The target is a lattice parameter a of 4.7034 Å for GeSnS2 (P4mm), with a tolerance of 0.0080 Å. The setting varied is pressure. Each run is a rev-vdW-DF2 calculation in VASP. Runs are available only at 0, 2, 4 and 8 GPa.

Starting at 0 GPa gives a value of 4.7546 Å. So far the result is too high. Since pressure usually shortens the lattice parameters, the search moves to 2 GPa. The value there is 4.7088 Å. 2 GPa gives 4.7088 Å, which matches 4.7034 Å within the tolerance. The search used two runs.